Which of 14 crystals that contain titanium has an elastic constant C13 of 88.8 GPa, within 6.0 GPa? Candidates are calculated one at a time with SevenNet-l3i5 in SevenNet 0.13.0. From earlier calculations, the candidates have the following values of volume per atom:

```
candidate	structure	volume per atom (Å³)
Ca2TiRuO6	P4/mmm	11.893
HfTi4NbN6	P3m1	10.200
Ti2NbCr2N5	R3m	9.543
Ti3C2N	I4/mmm	10.050
TiNbAl5Co	P4/mmm	15.274
Ca3TiP2C	P-6m2	21.792
TiAlBi2O6	P4/mmm	11.634
TiMoCN	P4/mmm	9.996
Ca2ZrTiO6	P4/mmm	13.086
Ti3Co3Si2Ge	P-62m	13.193
TiCrCN	R3m	9.432
MgTiInC	P-6m2	16.620
TiPd4Ge	P-6m2	15.352
TiTaN2	P3m1	12.682
```

Earlier results for crystals that contain titanium indicate that those with a larger volume per atom mostly have a lower elastic constant C13, and the search uses this. First, MgTiInC is calculated. Its elastic constant C13 is 30.3 GPa. Next, with a smaller volume per atom: Ca2ZrTiO6 (13.086 Å³), giving 85.2 GPa. The search stops here, since this crystal matches 88.8 GPa.